Finding the biaxial strain in the (10-10) plane that gives BaTiO3 (R3m) a chosen density

Our task is to find the biaxial strain in the (10-10) plane at which BaTiO3 (R3m) has a density of 5.668 g/cm³, within 0.010 g/cm³. Calculations with PBE, run in VASP, will answer it. We can carry out runs at -1.6, -0.8, 0, +0.8 and +1.6 % and at no other settings.

Starting at -0.8 %, we find 5.773 g/cm³. So far the value is too high. Physics gives a clear hint here: stretching a crystal usually lowers its density. Following that hint, we move to 0 % and obtain 5.720 g/cm³. A linear estimate from the last two runs puts the target near +0.78 %. The nearest setting we can use is +0.8 %, and it gives 5.666 g/cm³. The search is finished, since this value is close enough to 5.668 g/cm³. It took three runs.